Among 8 crystals with the Heusler structure that contain gold, we look for one with an elastic constant C44 of 58 GPa, within 2 GPa, calculating each candidate separately with PBEsol in VASP 6.6.1.

The formation energy of each candidate is known from earlier calculations and is listed below.

```
candidate	formation energy (eV/atom)
Mg2AgAu	-0.45
Sr2AuP	-0.89
YAu2Sn	-0.73
Ca2AuP	-0.92
HfInAu2	-0.44
TiInAu2	-0.34
Ba2AuP	-0.89
MnAu2Sn	0.00
```

Earlier results indicate that, for crystals with the Heusler structure that contain gold, the elastic constant C44 is mostly higher where the formation energy is higher. The choice of candidates follows this pattern.

First in line is YAu2Sn, with a calculated value of 38 GPa. Since the value is too low, we turn to TiInAu2, with a higher formation energy of −0.34 eV/atom. The result is 69 GPa. A linear estimate from the last two results places the target near a formation energy of −0.48 eV/atom. The closest remaining candidate is Mg2AgAu (−0.45 eV/atom), which yields 59 GPa. This crystal is the one that was looked for, and the search ends here.